At which share of O replaced by N does the lattice parameter a of Ta2O5 (Cmmm) come to 3.778 Å, within 0.001 Å? To answer this, LDA calculations are run in GPAW at several settings. No run can be made at settings other than 0, 5, 10 and 20 %.

A first run is made at 5 %. It gives 3.795 Å.

That is higher than needed. To find out which way to go, a second run is made at 0 %, with the result 3.802 Å.

From the last two runs, a linear estimate puts the target at about 17.1 %. The run is made at 20 %, the nearest available setting, and gives 3.778 Å.

The search is complete after three runs, because this value is within the tolerance.